This search varies the biaxial strain in the (001) plane for Sn (diamond) until its mean nearest-neighbour distance comes within 0.0010 Å of 2.8293 Å. Each run uses r2SCAN in VASP. Runs are possible only at -1.5, -0.75, 0, +0.75 and +1.5 %.

A run at -0.75 % opens the search with 2.8365 Å. Because stretching a crystal usually moves its atoms apart, a value that is too high calls for a step toward -1.5 %. That run yields 2.8292 Å. At -1.5 %, with 2.8292 Å, the target of 2.8293 Å is met. The search takes two runs.